Which share of Th replaced by Y gives Th (fcc) a Young's modulus of 84.4 GPa, within 2.0 GPa, is the question here, and calculations with r2SCAN in VASP settle it. Runs are available at 25, 50, 75 and 100 % and at no other settings.

Starting at 50 %, we find 74.3 GPa. The value lies below the target. One run alone does not reveal the direction, so we try 100 % next and obtain 45.4 GPa.

The two most recent runs define a straight line that meets the target at about 33 %. The run at 25 %, the nearest available setting, gives 84.3 GPa. With this result inside the tolerance, the search concludes.